**How the biaxial strain in the (001) plane must be set to reach the wanted density in CdS (zinc blende)**

The density of CdS (zinc blende) is to be brought to 4.82 g/cm³, within 0.01 g/cm³, by choosing the biaxial strain in the (001) plane. Each run is a WC calculation in Quantum ESPRESSO. The available settings are -1.2, 0, +1.2 and +2.4 %. Runs cannot be performed anywhere else.

The first run, at 0 %, gives 4.85 g/cm³. So far the result is too high, and stretching a crystal usually lowers its density. This points to +2.4 %, where we obtain 4.80 g/cm³. A linear estimate from the last two runs puts the target near +1.4 %. We take the closest setting, +1.2 %, and obtain 4.82 g/cm³. This is within the tolerance of the target, so the search ends here.